I search for the biaxial strain in the (001) plane that gives Li4CoCuO4 (P2/m) a density of 3.68 g/cm³ (tolerance 0.01 g/cm³), calculating with MACE-MPA-0 in MACE. My calculations are restricted to -1, -0.5, 0, +0.5 and +1 %, so the answer has to come from those runs.

At −1 % the first run gives 3.70 g/cm³.

The value so far is too high. Since stretching a crystal usually lowers its density, I moved to 0 %, which gives 3.65 g/cm³.

A straight line through the last two runs reaches the target at about −0.60 %. The nearest available setting is −0.5 %, which gives 3.68 g/cm³.

That is within the tolerance. At −0.5 % the value is 3.68 g/cm³, reached after three runs.